For 11 crystals of the Cu3Au type, the question is which one has a minimum optical phonon frequency of 80.60 cm⁻¹, give or take 6.00 cm⁻¹. The minimum optical phonon frequency of each candidate is calculated in turn with PET-OMat-S in UPET. Each candidate's mean nearest-neighbour distance comes from earlier calculations and is shown in the following table.

| candidate | mean nearest-neighbour distance (Å) |
|---|---|
| Fe3Ge | 2.57 |
| FePd3 | 2.75 |
| YNi3 | 2.72 |
| Hf3Ag | 3.09 |
| Zn3Mo | 2.73 |
| GaFe3 | 2.58 |
| GaAu3 | 2.93 |
| Nb3Cu | 2.88 |
| LuPd3 | 2.88 |
| La3Al | 3.52 |
| Fe3Ag | 2.67 |

Within crystals of the Cu3Au type, earlier results point to a lower minimum optical phonon frequency for those with a larger mean nearest-neighbour distance, in most cases. This serves as a guide in the search. First in line is LuPd3, with a minimum optical phonon frequency of 106.61 cm⁻¹. The result exceeds the target. Moving to a larger mean nearest-neighbour distance, the next candidate is Hf3Ag (3.09 Å), which gives 83.46 cm⁻¹. This is the crystal that was looked for, so the search ends here.